Using PET-OMAD-S in UPET 0.3.1, we look for the biaxial strain in the (001) plane that brings the density of Sc5AlN6 (C2/m) to 4.25 g/cm³, within 0.01 g/cm³. Runs are available at -0.8, 0, +0.8 and +1.6 % and at no other setting, so the answer must be one of these.

The first run, at 0 %, gives 4.35 g/cm³.

The value so far is too high. Since stretching a crystal usually lowers its density, we move to +1.6 %, which gives 4.25 g/cm³.

With this value inside the tolerance, the search is complete after two runs.